Question: at which biaxial strain in the (010) plane does the maximum atomic spin moment of FeNiB (Fmmm) reach 1.78 μB, within 0.01 μB? Answered by calculations with PBE in VASP. Runs can be made only at -3, -2, -1 and 0 %.

Run 1 (0 %): 1.83 μB. Since the first run already sat at an end of the range and came out too high, every remaining candidate lies on one side of it. Next: −1 %. Result: 1.78 μB. The result lies within the tolerance around the target 1.78 μB. The search stops after two runs.